Searching films with (110) faces for a given surface energy

We want to find, among 8 films with (110) faces, a crystal with a surface energy of 1.1 J/m², allowing 0.1 J/m² either way. The surface energy is calculated one candidate after another with SevenNet-l3i5+D3(BJ) in SevenNet.

From earlier calculations we have the mean nearest-neighbour distance for each candidate. These values are shown below.

| candidate | crystal structure | film | mean nearest-neighbour distance (Å) |
|---|---|---|---|
| CaSe(110) | rock salt | 6.3 Å | 2.8928 |
| TaRhO4(110) | I4_1md | 9.5 Å | 1.9400 |
| TiO2(110) | rutile | 9.7 Å | 1.8941 |
| GaAs(110) | zinc blende | 8.0 Å | 2.4387 |
| Na3Bi(110) | Fm-3m | 13.4 Å | 3.1689 |
| MgTe(110) | zinc blende | 16.1 Å | 2.7460 |
| NaF(110) | rock salt | 13.1 Å | 2.2786 |
| InCuSe2(110) | I-42d | 4.2 Å | 2.4387 |

Earlier results for films with (110) faces show that mean nearest-neighbour distance and surface energy mostly move in opposite directions, so that a larger mean nearest-neighbour distance tends to go with a smaller value of surface energy. We use this to guide the choice among the candidates. First we calculate InCuSe2(110) and obtain a surface energy of 0.5 J/m². That falls short, so we pick a candidate with a smaller mean nearest-neighbour distance, namely TiO2(110) (1.8941 Å), which yields 1.1 J/m². This is the crystal we were looking for, and it took two runs to find it.